**Finding the biaxial strain in the (001) plane that sets the density of BAs (zinc blende)**

At which biaxial strain in the (001) plane does the density of BAs (zinc blende) reach 5.4 g/cm³, within 0.1 g/cm³? We answer this with PBEsol calculations in GPAW. Calculations exist for -1.5, 0, +1.5 and +3 % and for no other settings.

We start at 0 %. The result is 5.2 g/cm³.

So far the result is too low. We know that stretching a crystal usually lowers its density. This points to -1.5 %, which gives 5.4 g/cm³.

The result meets the tolerance. We stop here.